Which volume per atom gives the wanted pressure for PbS (CsCl type)

The pressure of PbS (CsCl type) should come to -6.7 GPa, within 0.3 GPa. I search over the volume per atom, with LDA in VASP. My choice is limited to 21.427, 24.018, 25.361 and 25.85 Å³.

The first run, at 21.427 Å³, gives 3.3 GPa. I need to correct a value that is too high. Given that a smaller volume means a higher pressure, the setting to try is 24.018 Å³. It yields -4.5 GPa. A straight line through the last two runs reaches the target at about 24.75 Å³. The nearest setting available is 25.361 Å³, which gives -6.8 GPa. That is within the tolerance, so I stop here.